Using PET-OMAD-S in UPET 0.3.1, we calculate the longitudinal speed of sound of 9 crystals that contain bismuth one at a time until one reaches 6.1 km/s, within 0.1 km/s.

Each candidate's mean atomic mass, known beforehand, appears in the table below.

```json
[
  {"candidate": "Li7BiO6", "structure": "R3", "mean atomic mass (u)": 25.25},
  {"candidate": "Mg3Bi", "structure": "Cu3Au type", "mean atomic mass (u)": 70.47},
  {"candidate": "InAu2Bi3", "structure": "P4/mmm", "mean atomic mass (u)": 189.28},
  {"candidate": "Al2GaBiAs2", "structure": "P3m1", "mean atomic mass (u)": 80.42},
  {"candidate": "Tl3BiSe3", "structure": "R3m", "mean atomic mass (u)": 151.29},
  {"candidate": "Ga3InBi3P", "structure": "R3m", "mean atomic mass (u)": 122.74},
  {"candidate": "Ca6Bi3Br2Cl", "structure": "P31m", "mean atomic mass (u)": 88.56},
  {"candidate": "Li2NbBiO6", "structure": "R-3", "mean atomic mass (u)": 41.18},
  {"candidate": "LuBi2BrO4", "structure": "P4/mmm", "mean atomic mass (u)": 92.10}
]
```

Earlier results give a useful pointer here: among crystals that contain bismuth, those with a higher mean atomic mass tend, in most cases, to have a lower longitudinal speed of sound.

For Ca6Bi3Br2Cl, the first candidate, the calculated longitudinal speed of sound is 2.9 km/s. Being below the target, this result leads us to Li7BiO6, which has a lower mean atomic mass of 25.25 u. The calculation returns 6.1 km/s. Since this result falls within the tolerance, this is the crystal that was sought, found after two runs.